NbCoPb (half-Heusler): choosing the biaxial strain in the (110) plane to obtain a given density

At what biaxial strain in the (110) plane does the density of NbCoPb (half-Heusler) come to 10.83 g/cm³, within a tolerance of 0.02 g/cm³? This is settled by calculations at the PBEsol level in VASP 6.6.1. Calculations are, however, available only at 0, +1.5, +3 and +4.5 %, so the answer must be drawn from these settings alone.

The calculation at +4.5 % returns 10.68 g/cm³.
It is known that stretching a crystal usually lowers its density. As the result obtained so far is too low, the search moves accordingly to +3 %, where the value is 10.84 g/cm³.
With 10.84 g/cm³ at +3 %, the target of 10.83 g/cm³ is met, after two runs.
An interpolation between the calculated points puts the exact value of 10.83 g/cm³ at roughly +3.09 %.